Searching among crystals of space group I4mm that contain germanium for a crystal with a chosen density of states near the Fermi level

Target for this search: a density of states near the Fermi level of 0.61 states/eV per atom, within 0.02 states/eV per atom, among 8 crystals of space group I4mm that contain germanium. Candidates are calculated in turn with PBE in SIESTA 5.4.2. Listed here is volume per atom for the candidates, as found in earlier calculations.

| candidate | volume per atom (Å³) |
|---|---|
| BaNi2SiGe | 20.104 |
| BaNi2GePb | 22.834 |
| TiW2Si5Ge | 14.219 |
| BaInNi2Ge | 21.997 |
| WSiGe | 14.693 |
| NbW2Si5Ge | 14.370 |
| W2MoSi5Ge | 14.028 |
| BaNi2GeSn | 21.948 |

For crystals of space group I4mm that contain germanium, earlier results indicate that density of states near the Fermi level is mostly higher where volume per atom is larger. The search uses this to pick candidates.

The search begins with W2MoSi5Ge, which gives 0.11 states/eV per atom.

Too low. Next is BaNi2GeSn, whose volume per atom of 21.948 Å³ is larger, with a result of 0.71 states/eV per atom.

Next, BaNi2SiGe is chosen, since its volume per atom of 20.104 Å³ lies nearest to the 20.628 Å³ given by a straight line through the last two results. It gives 0.61 states/eV per atom.

Being within the tolerance, this crystal concludes the search.